# Selection among crystals that contain oxygen by band gap

A crystal is sought among 12 crystals that contain oxygen whose band gap lies within 0.10 eV of 1.21 eV. The candidates are calculated in turn with PBEsol+D3(BJ), run in GPAW. Structural relaxation preceded the calculations and was done with PBE+D3(BJ).

Known mean atomic masses of the candidates:

| candidate | structure | mean atomic mass (u) |
|---|---|---|
| Sb2O3 | P2_1/c | 58 |
| CdSnO2 | P4/nmm | 66 |
| ZnSnO2 | P4/nmm | 54 |
| LiIO4 | I4_1/a | 33 |
| AuIO4 | I-42m | 65 |
| Li4I2O | I4/mmm | 43 |
| CdPO3 | R3 | 38 |
| Sb3AsO6 | P2_1 | 54 |
| H2O | I4_1/amd | 6 |
| HgO | P3_221 | 108 |
| SnO | Cmc2_1 | 67 |
| HgO | Pnma | 108 |

For crystals that contain oxygen, earlier results suggest that a higher mean atomic mass usually comes with a smaller band gap, so the choice follows that trend. We start with LiIO4, which gives 1.78 eV. The last value is too high. Choosing a higher mean atomic mass leads to Li4I2O, with a mean atomic mass of 43 u, which gives 4.18 eV. The result for Li4I2O moved away from the target, contrary to the rule of thumb. The mean atomic mass is therefore not all that determines the result. The search continues. A candidate with a higher mean atomic mass should bring the value down. The next one is HgO (P3_221), whose mean atomic mass is 108 u, and it gives 1.17 eV. With a result this close to 1.21 eV, this crystal is the one looked for, and the search is complete.